Among 11 crystals that contain titanium, we look for an elastic constant C44 of 112.6 GPa within 6.0 GPa, computing each candidate with PET-OMAD-S in UPET. Earlier calculations give the mean nearest-neighbour distance for every candidate, as the following table shows.

```
candidate       structure  mean nearest-neighbour distance (Å)
TiAlN2              I-42d                                 1.92
TiNb2Al            P4/mmm                                 2.80
TiNbAl4CuRu         P-4m2                                 2.69
Ti3MoN4             P-6m2                                 2.12
Hf3TiB8            P6/mmm                                 2.01
Hf3TiN4            P4/mmm                                 2.18
TiTaNbN3             P3m1                                 2.14
Zr2Ti2CN3             R3m                                 2.18
HfTi2C3            I4/mmm                                 2.13
TiNiSn       half-Heusler                                 2.54
HfTiN2              P-6m2                                 2.17
```

Among crystals that contain titanium, a larger mean nearest-neighbour distance has mostly gone together with a lower elastic constant C44 in earlier results, and the search makes use of this. Candidate one is TiNb2Al, which yields 42.3 GPa. The result lies below the target. We move to a smaller mean nearest-neighbour distance and choose TiNiSn (2.54 Å), which yields 62.9 GPa. Too low. Next comes Hf3TiN4, with a smaller mean nearest-neighbour distance of 2.18 Å. We obtain 114.8 GPa. The value meets the target of 112.6 GPa within the tolerance, so this crystal is the one we want.